There are 10 crystals of space group R-3c that contain oxygen to choose from. We look for one with a minimum direct gap of 4.88 eV, within 0.10 eV. The minimum direct gap is calculated with r2SCAN in VASP 6.6.1, one candidate at a time. Structure relaxation was done separately, with PBEsol.

We already have the mean atomic mass of each candidate. The table shows these values.

<table>
<tr><th>candidate</th><th>mean atomic mass (u)</th></tr>
<tr><td>Sc2O3</td><td>27.6</td></tr>
<tr><td>AlBO3</td><td>17.2</td></tr>
<tr><td>Ca4PtO6</td><td>41.0</td></tr>
<tr><td>CaCO3</td><td>20.0</td></tr>
<tr><td>Ga2O3</td><td>37.5</td></tr>
<tr><td>InBO3</td><td>34.7</td></tr>
<tr><td>LiTaO3</td><td>47.2</td></tr>
<tr><td>Sr4PtO6</td><td>58.3</td></tr>
<tr><td>Zn3AuSbO6</td><td>55.5</td></tr>
<tr><td>GaBO3</td><td>25.7</td></tr>
</table>

Earlier data on crystals of space group R-3c that contain oxygen help here. In these, the minimum direct gap is mostly smaller where the mean atomic mass is higher. This tells us which candidate to try.

We begin with CaCO3, which gives 5.80 eV. This is too high. So we pick a crystal with a higher mean atomic mass: GaBO3, with 25.7 u. It gives 4.98 eV. The search ends with GaBO3. Its value of 4.98 eV meets the target of 4.88 eV. It took two runs.